The question is which of 8 crystals of three elements has a density of 3.39 g/cm³, within 0.20 g/cm³. The density is calculated with PBEsol in the unnamed code, one candidate at a time.

For all candidates, the mean atomic mass is known beforehand, as shown below.

| candidate | mean atomic mass (u) |
|---|---|
| VAl2Mo5 (P-4m2) | 73.1 |
| VW3O8 (Cm) | 60.9 |
| TaNiIr (Pnma) | 144.0 |
| NaMgAs (P4/nmm) | 40.7 |
| TiSn3O8 (C222) | 44.3 |
| TiTaB2 (P4/mmm) | 62.6 |
| Zn2SeS (P2) | 60.4 |
| V2AgSb3 (P-4m2) | 95.8 |

Among crystals of three elements, a higher mean atomic mass has in earlier results mostly gone with a higher density, which served as a guide in choosing the next candidate.

1. The search begins with TiTaB2, which gives 8.97 g/cm³.
2. This is too high, so a crystal with a lower mean atomic mass is taken next: NaMgAs, with a mean atomic mass of 40.7 u. It gives 2.97 g/cm³.
3. A straight line through the last two results puts the target at a mean atomic mass of about 42.2 u. Of the remaining candidates, TiSn3O8 comes closest with 44.3 u, and it gives 5.58 g/cm³.

The search ended without a match. Taken together, the results and the rule that guided the search place the sought crystal at a mean atomic mass between 40.7 u and 44.3 u, yet none of the remaining candidates falls within that interval. The closest value obtained was that of NaMgAs, at 2.97 g/cm³.